# Searching among crystals that contain scandium for a chosen minimum direct gap

Which of 15 crystals that contain scandium comes to a minimum direct gap of 0.906 eV, within 0.100 eV, is found by calculating the candidates one after another with PBEsol in CP2K.

Previous calculations have established the formation energy of every candidate. These values are collected in the following table.

```
candidate	formation energy (eV/atom)
ScAlO3 (R-3c)	-3.2632
YScIn2N4 (R-3m)	-0.9234
ScAl2InSe6 (R3)	-0.8969
ScGaO3 (R-3)	-2.7450
Sc2AlInN4 (P2/m)	-1.2849
Y4ScInN6 (P-6m2)	-1.4637
LuScV2O8 (I-4m2)	-2.9932
ScGaN2 (P-6m2)	-1.0805
YScV2O8 (I-4)	-2.9900
YScN2 (R3m)	-1.6275
LaScAl2O6 (Imm2)	-3.2741
ScAlO3 (R-3)	-3.3038
ScGaO3 (R-3c)	-2.6016
ScCuW2O8 (C2/c)	-2.3463
ScAlO3 (R3)	-3.3067
```

In earlier results for crystals that contain scandium, the formation energy and the minimum direct gap have mostly moved in opposite directions, so that a higher formation energy meant a smaller minimum direct gap. The search follows this trend. For ScAlO3 (R-3c), tried first, the minimum direct gap is 3.951 eV. The last result lies above the target, which calls for a higher formation energy. The candidate Y4ScInN6, at -1.4637 eV/atom, yields 0.861 eV. With this, the target of 0.906 eV is met within the tolerance, and the search among the crystals is over.